Finding the biaxial strain in its plane at which WS2 (single layer) reached a chosen mean nearest-neighbour distance

The question was at which biaxial strain in its plane WS2 (single layer) would have a mean nearest-neighbour distance of 2.4203 Å, to within 0.0003 Å. Calculations with GFN1-xTB in tblite were used to answer it. Because runs were possible at -2, -1, 0, +1 and +2 % only, the search was restricted to this set of settings.

The first run, at 0 %, gave 2.4160 Å.

At this point the value was too low. From physics, stretching a crystal usually moves its atoms apart. Following this, +2 % was run next and gave 2.4204 Å.

This met the target of 2.4203 Å within the tolerance, so the search was complete.

By interpolating between the runs, I estimated that exactly 2.4203 Å would be reached at about +1.95 %.